This part of the work searches over biaxial strain in the (001) plane for WMoO6 (P4mm) until its volume per atom matches 13.86 Å³ to within 0.03 Å³, using PBEsol calculations in GPAW. Only -3, -2, -1 and 0 % are open to us as settings for the runs.

At 0 %, the starting point, the result is 13.91 Å³. So far the result is too high. Since stretching a crystal usually gives it more volume, we moved to -1 % next, and that gave 13.78 Å³. This search finds no suitable setting. The results for -1 % and 0 %, which are neighbours, enclose 13.86 Å³ without either falling inside the tolerance. 0 % gets closest, with 13.91 Å³, and a linear interpolation suggests about -0.4 % would be needed.